This search covers 11 sheets that contain selenium. The goal is an in-plane Young's modulus of 77.18 N/m, within 2.00 N/m. Candidates are calculated one at a time with PBE in SIESTA 5.4.2. Previous calculations provide the mean nearest-neighbour distance for all candidates. They are listed in the following table.

```
candidate  mean nearest-neighbour distance (Å)
Bi2TeSe2                                  2.99
Sc2TeSe2                                  2.72
Sb2TeSe2                                  2.93
TiSeS                                     2.48
WSe2                                      2.59
HfSeS                                     2.60
MoSeS                                     2.47
TaSe2                                     2.64
Y2Se3                                     2.82
MoSe2                                     2.57
MoTeSe                                    2.64
```

Earlier data on sheets that contain selenium help here. In these, the in-plane Young's modulus is mostly lower where the mean nearest-neighbour distance is larger. This tells us which candidate to try. We start with MoSe2. The result is 102.98 N/m. Too high. We move to a larger mean nearest-neighbour distance and choose Y2Se3 (2.82 Å). The result is 72.93 N/m. A straight line through the last two results puts the target at a mean nearest-neighbour distance of about 2.78 Å. Of the remaining candidates, Sc2TeSe2 comes nearest, with 2.72 Å. It gives 79.08 N/m. This is the crystal we were looking for. The search stops here.